For MgTe (wurtzite), the thickness of a film with (10-10) faces is sought at which the band gap comes to 2.280 eV, with a tolerance of 0.020 eV. Each run uses LDA as implemented in CP2K. Structural relaxation preceded the calculations and was carried out with r2SCAN. The available runs are restricted to the settings 4, 7.9, 11.9 and 15.8 Å.

Starting at 7.9 Å, the calculation returns 2.392 eV. As the value is too high and its dependence on the setting is not yet known, the next run is placed at 11.9 Å. It gives 2.294 eV. This meets the target within the tolerance, and the search is concluded.